### Locating the strain along [0001] under uniaxial stress at which LiNbS2 (P6_3/mmc) reaches a target minimum direct gap

We search for the strain along [0001] under uniaxial stress at which the minimum direct gap of LiNbS2 (P6_3/mmc) reaches 1.55 eV within 0.01 eV, using PBEsol calculations in GPAW. The available settings are limited to -1.5, -1, -0.5 and 0 %.

At 0 %, the first calculation yields 1.62 eV. Because the first run already sits at the end of the available range and its result is too high, the search continues on the one remaining side with −0.5 %, which yields 1.59 eV. The last two runs define a straight line that meets the target at about −1.17 %. We therefore calculate at −1 %, the nearest option, which gives 1.55 eV. The result meets the target of 1.55 eV within the tolerance, so the search stops after three runs.